I ask at which share of S replaced by Se the Poisson's ratio of Sc4S3O3 (R32) reaches 0.3761, within 0.0020, and answer it with SevenNet-l3i5 calculations in SevenNet 0.13.0. Calculations can be done at 0, 33.3, 66.7 and 100 % and at no other settings.

At 66.7 % the result is 0.3704. Too low. To find the direction I need a second point, and at 100 % I obtain 0.3766. The result falls inside the tolerance, and I stop the search at this point. If I interpolate between the runs, exactly 0.3761 falls at roughly 97.3 %.